Target volume per atom: a search among crystals of the ReO3 type

Target: a volume per atom of 35.5 Å³, within 1.0 Å³, among 12 crystals of the ReO3 type. Candidates are calculated sequentially with PBEsol in the unnamed plane-wave code. The mean atomic mass of each candidate is already known and is listed below.

| candidate | mean atomic mass (u) |
|---|---|
| CoCl3 | 41.3 |
| WS3 | 70.0 |
| InCl3 | 55.3 |
| Cu3N | 51.2 |
| MnBr3 | 73.7 |
| WTe3 | 141.7 |
| LaBr3 | 94.7 |
| ScF3 | 25.5 |
| TaF3 | 59.5 |
| In3Bi | 138.4 |
| WSe3 | 105.2 |
| LuI3 | 138.9 |

Earlier results for crystals of the ReO3 type show that those with a higher mean atomic mass mostly have a larger volume per atom, and this guides the choice of the next candidate.

We begin with LaBr3, which gives 48.9 Å³.

As the value exceeds the target, a crystal with a lower mean atomic mass is chosen next. This is InCl3, at 55.3 u, and the result is 31.8 Å³.

A linear estimate from the last two results suggests a mean atomic mass of roughly 63.8 u. The nearest remaining candidate is TaF3, at 59.5 u, which yields 17.0 Å³.

The rule of thumb fails for TaF3, whose result lies further from the target. The mean atomic mass alone does not decide the outcome, and the search carries on. Since the value is too low, MnBr3 is tried next because of its higher mean atomic mass of 73.7 u. Its result is 36.1 Å³.

As this falls within the tolerance, the search ends with this crystal after four runs.